The question is which pressure brings the lattice parameter c of Si5Ge (I-4m2) to 16.19 Å, with a tolerance of 0.01 Å. It is answered with PBEsol calculations in GPAW 26.7.0. No runs can be made at settings other than 0, 1, 2 and 4 GPa.

A first run at 0 GPa yields 16.42 Å. The next run uses 1 GPa and gives 16.36 Å. It was chosen because the value so far is too high and pressure usually shortens the lattice parameters. The last two runs define a straight line that meets the target at about 3.8 GPa. Running at the nearest available setting, 4 GPa, gives 16.19 Å. With this result the target of 16.19 Å is met within the tolerance, after three runs in total.

Runs described in this section are collected below in the order they were carried out.

```
pressure (GPa),c (Å)
0,16.42
1,16.36
4,16.19
```